### Screening of crystals of four elements for a given maximum zone-centre phonon frequency without LO shift

We sought the crystal among 10 crystals of four elements whose maximum zone-centre phonon frequency without LO shift is 817 cm⁻¹, within 20 cm⁻¹. The maximum zone-centre phonon frequency without LO shift was calculated for one candidate at a time with CHGNet 0.3.0+D3(BJ) in the chgnet package. The volume per atom of each candidate is known from earlier calculations and is listed below.

```
candidate          volume per atom (Å³)
Sc3Al3WO12 (R3)                  10.351
H4CN2O (P-42_1m)                  8.852
ZrHfMo2O8 (P2/m)                 10.722
Hf2TiVO8 (Cm)                    13.191
Ca2NiPtO6 (P-3m1)                11.928
MgZnSeS (P3m1)                   22.562
ZnHgSeS (P3m1)                   24.208
Sc3In3WO12 (R3)                  12.008
LiV4BiO12 (P-1)                  11.864
Al4SbAsP2 (Pmm2)                 22.352
```

Earlier results for crystals of four elements show that those with a larger volume per atom mostly have a lower maximum zone-centre phonon frequency without LO shift. This trend guides the choice of candidates.

Al4SbAsP2 was calculated first and gave a maximum zone-centre phonon frequency without LO shift of 378 cm⁻¹. With the result below the target, we turned to Hf2TiVO8, whose volume per atom of 13.191 Å³ is smaller. It yielded 804 cm⁻¹. It is therefore the crystal that was looked for. The search required two runs.